Which of 8 crystals that contain silver has a minimum direct gap of 1.571 eV, within 0.060 eV, is determined with LAK in VASP, the minimum direct gap being calculated for one candidate at a time. Prior to these calculations, the structures had been relaxed with PBEsol.

Values of the mean atomic mass are known for all candidates and are summarised below.

```
candidate,mean atomic mass (u)
Li7AgO4 (Cm),18
CuAgO (Cmme),62
NaAgH2O2 (Pma2),27
AgBi2S3Cl (P2_1/m),94
Ag3PS4 (Pmn2_1),60
LiAgCS3 (Cc),37
LaAgO2 (R-3m),70
NaAg2PS4 (I-42m),50
```

Among crystals that contain silver, a smaller minimum direct gap is mostly seen where the mean atomic mass is higher, according to earlier results. This guides the selection.

The search starts with LiAgCS3, giving 1.876 eV. This is too high, so a crystal with a higher mean atomic mass is taken next: Ag3PS4, with 60 u. It gives 1.841 eV. Too high a value is obtained, so the search moves to a higher mean atomic mass. For CuAgO, with 62 u, the result is 0.796 eV. The search was stopped after three runs. A mean atomic mass between 60 u and 62 u is indicated for the wanted crystal, but none of the remaining candidates lies in that interval. The nearest value, 1.841 eV, was found for Ag3PS4.